**Locating the biaxial strain in the (001) plane at which ZrHf3O8 (I-42m) reached the desired density**

In this section, the biaxial strain in the (001) plane was sought at which the density of ZrHf3O8 (I-42m) reached 9.302 g/cm³ to within 0.030 g/cm³. The runs were made with PBEsol in the unnamed plane-wave code. Only the settings -2, -1, 0, +1 and +2 % were open to calculation.

The first run, at -2 %, gave 9.796 g/cm³. Because stretching a crystal usually lowers its density, and the value up to this point was too high, -1 % was taken as the next setting. It yielded 9.651 g/cm³. A linear estimate from the last two runs placed the target near +1.4 %. The run was made at the nearest available setting, +1 %, and gave 9.356 g/cm³. The last step had gone the right way but not far enough, so the next run went further, to +2 %, and gave 9.209 g/cm³. No setting met the tolerance. The target of 9.302 g/cm³ fell between the results for the adjacent settings +1 % and +2 %, of which +1 % came closer with 9.356 g/cm³. Linear interpolation placed the target at about +1.4 %.